I want to know at which biaxial strain in the (001) plane the in-plane stress of YNi (Pnma) comes to 1.769 GPa, within 0.200 GPa. To find out, I run PBEsol calculations in VASP. I can only run the calculation at the following settings: -1.6, -0.8, +0.8 and +1.6 %.

I begin at +0.8 %, which gives 0.846 GPa.

My result is too low at this point. Since more stretching needs more tensile stress, the next setting should be +1.6 %. It gives 1.657 GPa. This is within the tolerance, so the search ends here.